Search among crystals that contain oxygen for a crystal with a set effective electron mass

The question addressed is which of 8 crystals that contain oxygen has an effective electron mass of 0.67 mₑ, within 0.02 mₑ. The effective electron mass is calculated one candidate at a time with AK13 in VASP 6.6.1. Prior to these calculations, all structures were relaxed with r2SCAN.

Values of minimum direct gap from earlier calculations are given below for each candidate.

| candidate | minimum direct gap (eV) |
|---|---|
| ScAsO4 (Cmmm) | 1.865 |
| ScSbO4 (Cmmm) | 2.591 |
| Ca2MgO3 (P-3m1) | 5.835 |
| CdPbO3 (R-3) | 0.694 |
| Al2AgAuO4 (P-6m2) | 2.564 |
| LiAl2AgO4 (P-6m2) | 3.969 |
| Ca2ZnO3 (P-3m1) | 4.540 |
| Al2CuAgO4 (P-6m2) | 2.327 |

For crystals that contain oxygen, it is known from earlier results that a larger minimum direct gap mostly goes with a larger effective electron mass. Candidates are chosen with this in mind. A first calculation was made for LiAl2AgO4, giving 2.35 mₑ. The last result lies above the target, which points to a crystal with a smaller minimum direct gap. CdPbO3, at 0.694 eV, produces 0.17 mₑ. The linear estimate based on the last two results is a minimum direct gap of about 1.445 eV. Since ScAsO4, with 1.865 eV, comes nearest among the remaining candidates, it was chosen, and 0.44 mₑ was found. Drawing a straight line through the last two results gives a minimum direct gap of about 2.863 eV for the target. Among those left, ScSbO4 (2.591 eV) is nearest, and it yielded 0.45 mₑ. At this stage the search is considered complete, with no crystal found. The results so far, read together with the search rule, point to a minimum direct gap between 2.591 eV and 3.969 eV. No untried candidate is located in that range. Of all the results, the one for ScSbO4 came closest, at 0.45 mₑ. The total effort amounted to four runs.